The task is to find the strain along [010] under uniaxial stress for which the uniaxial stress of ZrSnSe2S2 (C2) equals −0.16 GPa, allowing 0.03 GPa. Runs are done with PET-OMat-S in UPET. Possible settings for the runs: -3, -1.5, +1.5 and +3 % only.

Began at +1.5 % and got 0.16 GPa. The result is too high, and more stretching needs more tensile stress. Moved to −3 % accordingly, which gives −0.21 GPa.

Since −3 % and +1.5 % bracket the target, tried −1.5 %, which lies between them. It gives −0.14 GPa. That meets the target of −0.16 GPa within tolerance. No further runs needed.